To find the biaxial strain in its plane at which ZrSn2S6 (single layer) has a mean nearest-neighbour distance of 2.5782 Å (within 0.0009 Å), I ran a series of PET-MAD-S 1.6+D3(BJ) calculations with UPET 0.3.1. The calculations can only be done at -1, -0.5, 0, +0.5 and +1 %, not at values in between.

The first run, at 0 %, gives 2.5694 Å.
At this point the result is too low. We know that stretching a crystal usually moves its atoms apart, so the search moves to +0.5 %, and that run gives 2.5739 Å.
A straight line through the last two runs reaches the target at about +0.98 %. The nearest available setting is +1 %, which gives 2.5785 Å.
That meets the target within the tolerance, so we can stop here.

To keep track of everything, I have put all the runs in one table, in the order they were done.

<table>
<tr><th>strain (%)</th><th>mean nearest-neighbour distance (Å)</th></tr>
<tr><td>0</td><td>2.5694</td></tr>
<tr><td>0.5</td><td>2.5739</td></tr>
<tr><td>1</td><td>2.5785</td></tr>
</table>